Calculations at the PBEsol level with GPAW were used to find the share of W replaced by Ta for which the volume per atom of W (bcc) equals 16.338 Å³ to within 0.090 Å³. Only the settings 0, 25, 50, 75 and 100 % could be sampled in the calculations.

The search was started at 75 %, where 17.086 Å³ was found. A second run at 50 % was made to determine the direction, since the first value was too high. It yielded 16.528 Å³.

A further step in the same direction was taken to 25 %, because the previous one had fallen short. This gave 16.079 Å³. Although the target of 16.338 Å³ is bracketed by the results for the neighbouring settings 25 % and 50 %, both deviate from it by more than the tolerance. The best agreement is found for 50 %, with 16.528 Å³. By linear interpolation, the target would be reached at roughly 39 %.